Finding a crystal with a target maximum zone-centre phonon frequency without LO shift among crystals of space group I-4

We want to find, among 8 crystals of space group I-4, one with a maximum zone-centre phonon frequency without LO shift of 510.4 cm⁻¹ (within 20.0 cm⁻¹). Each candidate is calculated in turn using PBEsol in the unnamed plane-wave code. The mean nearest-neighbour distance values below come from earlier calculations, one for each candidate.

```
candidate   mean nearest-neighbour distance (Å)
Al2GaInN4                                 1.934
ZnAg2GeTe4                                2.652
BeAg2SnS4                                 2.245
LiAl2AgTe4                                2.653
AlAgSiS4                                  2.208
BeSO4                                     1.504
BeCd4Se5                                  2.431
ZnIn2Se4                                  2.500
```

Among crystals of space group I-4, the earlier results show a trend: a larger mean nearest-neighbour distance mostly comes with a lower maximum zone-centre phonon frequency without LO shift. This tells us where to look.

The first candidate is BeCd4Se5, with a maximum zone-centre phonon frequency without LO shift of 451.9 cm⁻¹. Since the result is too low, I moved to a crystal with a smaller mean nearest-neighbour distance, namely BeAg2SnS4 (2.245 Å), which gives 520.5 cm⁻¹. So this is the one, and the search ends after two runs.